### Picking one of the sulfur-doped crystals by its change in volume per atom

Which of these 11 sulfur-doped crystals has a change in volume per atom of 4.8 %, within 0.2 %? To find out, I calculate the change in volume per atom for one candidate at a time with PBE in Quantum ESPRESSO. Earlier calculations give the distance to the site's neighbours for every candidate, as follows:

| candidate | crystal structure | defect | mean distance to neighbours (Å) |
|---|---|---|---|
| BaCd2P2 | P-3m1 | S-doped, cell of 30 atoms | 2.86 |
| Ti2NbN3 | P-3m1 | S-doped, cell of 24 atoms | 2.37 |
| Si3Ge3N8 | Pm | S-doped, cell of 28 atoms | 2.19 |
| YScAlN3 | P3m1 | S-doped, cell of 24 atoms | 2.42 |
| Si2N2O | Cmc2_1 | S-doped, cell of 30 atoms | 2.24 |
| Ga5InN6 | R3 | S-doped, cell of 24 atoms | 2.39 |
| ZrTiO4 | Pmc2_1 | S-doped, cell of 24 atoms | 2.46 |
| Zr4CN3 | Cmmm | S-doped, cell of 32 atoms | 2.49 |
| AgCl | rock salt | S-doped, cell of 32 atoms | 2.55 |
| Ti3CN2 | P-3m1 | S-doped, cell of 24 atoms | 2.35 |
| WMoN2 | P3m1 | S-doped, cell of 32 atoms | 2.32 |

For sulfur-doped crystals, earlier results suggest that the distance to the site's neighbours and the change in volume per atom mostly move in opposite directions: a larger distance to the site's neighbours tends to mean a smaller change in volume per atom. I chose the candidates with this in mind.

I started with S-doped BaCd2P2, which gave 0.9 %.

Since the result is below the target, I moved to a smaller distance to the site's neighbours and took S-doped AgCl (2.55 Å), which gave 0.8 %.

Here the rule of thumb failed: S-doped AgCl moved the result away from the target. Other things besides the distance to the site's neighbours play a part, and the search went on. Since the result is below the target, I moved to a smaller distance to the site's neighbours and took S-doped Ti3CN2 (2.35 Å), which gave 4.7 %.

Since that is close enough to 4.8 %, this crystal is the one the search was meant to find, and the search ends after three runs.